### TiSiC2 (P6_3mc): thickness of a film with (10-10) faces required for a target mean nearest-neighbour distance

Search over the thickness of a film with (10-10) faces for TiSiC2 (P6_3mc), target mean nearest-neighbour distance 1.9054 Å, tolerance 0.0010 Å. Method PET-OMAD-S, program UPET. Available settings for the runs: 5.6, 8.4, 11.2 and 14 Å. No other values can be run.

The first calculation, at 8.4 Å, yields 1.9026 Å. Result too low, direction unknown from one point. Run at 5.6 Å gives 1.8881 Å. Wrong direction. Run at 14 Å, on the other side, gives 1.9081 Å. The target lies between the results at 8.4 Å and 14 Å. Next run at 11.2 Å, between them: 1.9055 Å. That meets the target 1.9054 Å within tolerance. Search stopped after four runs.